The strain along [0001] under uniaxial stress needed for a set volume per atom of GeC (P6_3/mmc)

At which strain along [0001] under uniaxial stress does the volume per atom of GeC (P6_3/mmc) reach 15.037 Å³, within 0.040 Å³? Answered by LDA calculations in GPAW. The settings are limited to -3.6, -2.4, -1.2 and 0 %.

The first setting, 0 %, gives 15.508 Å³. The value is too high. Since stretching a crystal usually gives it more volume, the next setting is -2.4 %, which gives 15.143 Å³. The last two points, joined by a straight line, give about -3.1 %. Closest available is -3.6 %, giving 14.960 Å³. -3.6 % and -2.4 % are neighbouring settings, and the target of 15.037 Å³ falls between their results, yet neither result is within tolerance. The search ends without a match. The closest result is 14.960 Å³, for -3.6 %. Linear interpolation puts the target at about -3.1 %.